We search 11 crystals of space group C2/m for a band gap of 3.55 eV, allowing 0.10 eV. One candidate at a time is calculated with PBE in CP2K 2026.2. Before these calculations, all structures were relaxed with a different method, PBEsol. For all candidates, the mean atomic mass is known in advance:

| candidate | mean atomic mass (u) |
|---|---|
| Li2MgGeO4 | 22 |
| Si2Ge | 43 |
| TaNbO5 | 51 |
| NaCrO2 | 27 |
| Mn3CrAgO8 | 35 |
| AlAg | 67 |
| NiRu2 | 87 |
| TiAlBi2O6 | 59 |
| Ti2CrN3 | 32 |
| W4Mo3 | 146 |
| LuY5Ta2O14 | 55 |

Guide for the search: in earlier results for crystals of space group C2/m, a higher mean atomic mass mostly came with a smaller band gap.

1. The first candidate is Mn3CrAgO8, with a band gap of 0.32 eV.
2. Below the target: the next choice is Li2MgGeO4, with a lower mean atomic mass of 22 u, giving 3.51 eV.

Its value matches the target of 3.55 eV within the tolerance, so this is the crystal we were looking for.